One candidate at a time, HSE06 calculations in VASP give the minimum direct gap of 9 crystals of space group C2 that contain oxygen, until one reaches 3.1 eV within 0.1 eV. A prior relaxation with PBE provided the crystal structures for these calculations.

Already known for every candidate is the mean atomic mass, listed here:

| candidate | mean atomic mass (u) |
|---|---|
| YScSi2O7 | 27.5 |
| Si3CO8 | 18.7 |
| TiWBi2O8 | 64.8 |
| HfTi2O6 | 41.1 |
| YInSi2O7 | 33.8 |
| Ti2GeO6 | 29.4 |
| Hf2GeO6 | 58.4 |
| Cs2BiSbO4 | 82.6 |
| Zr2GeO6 | 39.0 |

Among crystals of space group C2 that contain oxygen, a higher mean atomic mass mostly goes with a smaller minimum direct gap, according to earlier results. This guides the choice of candidates.

Calculation of HfTi2O6 comes first and gives 5.4 eV. With the value too high, TiWBi2O8 follows, with a higher mean atomic mass of 64.8 u. It yields 3.1 eV. This crystal is the one that was looked for, and the search ends after two runs.